### A search among films that contain silicon for a chosen work function

The question was which of 16 films that contain silicon had a work function of 2.869 eV, within 0.080 eV. The work function was calculated with r2SCAN in the unnamed code, one candidate at a time.

Values of the mean nearest-neighbour distance, known for each candidate from earlier work, are given in the table below.

```
candidate         crystal structure                     film  mean nearest-neighbour distance (Å)
HfCoNiSi2(010)                 C2/m                    5.5 Å                                 2.31
Ni8PtSi2Ge(010)                   –  10 Å, Pt at the surface                                 2.31
Ti2SiGe(010)                      –   7 Å, Ge at the surface                                 2.63
NiPt3Si4(010)                P2_1/m                    3.5 Å                                 2.29
W2MoSi6(001)                   C2/m                    4.5 Å                                 2.52
Pt6Si3GeSn2(100)                  –   8 Å, Sn at the surface                                 2.47
ZrSi2(110)                     Fddd                   11.0 Å                                 2.55
Rh2SiGe(010)                 Pmc2_1                    6.4 Å                                 2.31
Ir3Si2C(100)                      –    8 Å, C at the surface                                 2.19
LaCoSi(100)                  P4/nmm                   10.0 Å                                 2.46
NbWSi(001)                        –  10 Å, Si at the surface                                 2.61
FeSi(110)                 CsCl type                    5.8 Å                                 2.34
ThCu2Si2(100)                P4/nmm                    8.2 Å                                 2.50
Ba5SrAl4Si4(010)                  –  10 Å, Sr at the surface                                 2.88
SrSi2(001)                   P4_332                    9.7 Å                                 2.64
Pt2Si3(0001)               P6_3/mmc                    6.0 Å                                 2.41
```

For films that contain silicon, earlier work had found that the work function tended to be smaller when the mean nearest-neighbour distance was larger. This served as a guide in choosing candidates. Starting with Ti2SiGe(010), the calculation gave 4.021 eV. This was too high, so a crystal with a larger mean nearest-neighbour distance was taken next: Ba5SrAl4Si4(010), whose mean nearest-neighbour distance was 2.88 Å. It gave 2.876 eV. The crystal Ba5SrAl4Si4(010) met the target with 2.876 eV, after two runs.